## Selecting from crystals of three elements a crystal with a required minimum direct gap

Which of 15 crystals of three elements has a minimum direct gap of 3.12 eV, within 0.10 eV? To find out, the minimum direct gap was calculated for one candidate after another with PBE in FLEUR MaX-R8.1.

Below is a table of the candidates with their mean atomic mass, which is already known.

```
candidate,structure,mean atomic mass (u)
KBiTe2,R-3m,125.82
Cd2TeSe,R3m,107.85
CsNaS,P4/nmm,62.65
MgGeO3,R32,28.99
Mg4SnN4,P-43m,30.22
RbSnBr3,cubic perovskite,88.78
Lu2InN3,Immm,84.46
CdAl2O4,spinel,32.91
Ga2HgTe4,I-4,121.49
Zn2SeS,P-4m2,60.45
Sc3InN4,Pm-3m,38.21
ScGaO3,P6_3/mmc,32.54
Ag2ClF,P4/mmm,67.55
Zr5SiN8,F-43m,42.59
AlB2N3,Cm,15.10
```

For crystals of three elements, earlier results suggest that a higher mean atomic mass usually goes with a smaller minimum direct gap. This trend helped to decide which candidate to try next.

First, Cd2TeSe was calculated, and the result is 0.17 eV. Since the result is too low, I moved to AlB2N3, whose mean atomic mass is lower at 15.10 u, and this gives 3.29 eV. Based on a straight line through the last two results, the mean atomic mass needed is about 20.15 u. The closest remaining candidate is MgGeO3 (28.99 u), giving 2.85 eV. The closest result obtained was 3.29 eV, for AlB2N3. According to the trend in the results and the guiding rule, a mean atomic mass between 15.10 u and 28.99 u would be needed, but no candidate left to try had a value in that range, and so the search was brought to an end at this point.